The question here is which of 13 crystals of three elements has a mean nearest-neighbour distance of 2.643 Å, within 0.030 Å. The mean nearest-neighbour distance is calculated for one candidate at a time with PBE in VASP.

Each candidate's mean atomic mass is already known and serves as a guide. The values are listed below.

```
candidate,structure,mean atomic mass (u)
Ti2CuPt,P4/mmm,88.6
Mg2NiAu,P4/mmm,76.1
Cd2TeSe,P-4m2,107.8
Cu4AgPt,Cm,92.9
Mg3SeS2,P-3m1,36.0
MgZrO3,I4/mcm,32.7
AlIn4Sb5,R3m,109.5
HfCdO3,C2/m,67.8
FeCoPd2,Pmm2,81.9
Pt5SnPb,P4/mmm,185.9
Ca2HgSn,I4/mmm,99.9
ScSi4Sn3,Pm-3m,64.2
Ga4BAs5,R3m,66.4
```

Among crystals of three elements, earlier results show that those with a higher mean atomic mass mostly have a larger mean nearest-neighbour distance. This guides the choice of the next candidate.

For Pt5SnPb, the first crystal calculated, the mean nearest-neighbour distance is 2.832 Å.

Since the result lies above the target, a crystal with a lower mean atomic mass is taken next: AlIn4Sb5, at 109.5 u, which gives 2.815 Å.

This is too high, so the next candidate should have a lower mean atomic mass. The choice is Ti2CuPt, whose mean atomic mass is 88.6 u, and it gives 2.700 Å.

Drawing a straight line through the two most recent results places the target near a mean atomic mass of 78.2 u. The nearest remaining crystal is Mg2NiAu, at 76.1 u, which yields 2.765 Å.

For Mg2NiAu the value moved away from the target, which the rule of thumb did not predict. The mean atomic mass therefore does not decide the outcome alone, and the search continues. With the last result too high, ScSi4Sn3 is chosen next for its lower mean atomic mass of 64.2 u. Its calculation gives 2.815 Å.

Here the rule of thumb fails: ScSi4Sn3 moves the result away from the target, showing that the mean atomic mass alone does not determine it. The workflow continues with another candidate. With the last result too high, Mg3SeS2 is chosen next for its lower mean atomic mass of 36.0 u. Its calculation gives 2.647 Å.

This crystal is therefore the one the search was looking for, and the search ends after six runs.